**Finding the thickness of a film with (110) faces that gives HgTe (zinc blende) a chosen band gap**

Using HSE06 in VASP 6.6.1, we look for the thickness of a film with (110) faces at which HgTe (zinc blende) has a band gap of 1.299 eV, give or take 0.030 eV. Before these calculations, the structures had been relaxed with PBE. The available settings are 7.1, 9.4, 11.8 and 14.1 Å. Calculations at any other setting cannot be requested.

Our first setting is 14.1 Å. The result is 0.769 eV. With the first result too low and the first setting already at the edge of the range, there is only one direction left to search. Running 9.4 Å next gives 1.236 eV. We moved in the right direction but are not there yet. Going further, to 7.1 Å, gives 1.318 eV. That is close enough to 1.299 eV to fall within the tolerance, and the search stops after three runs.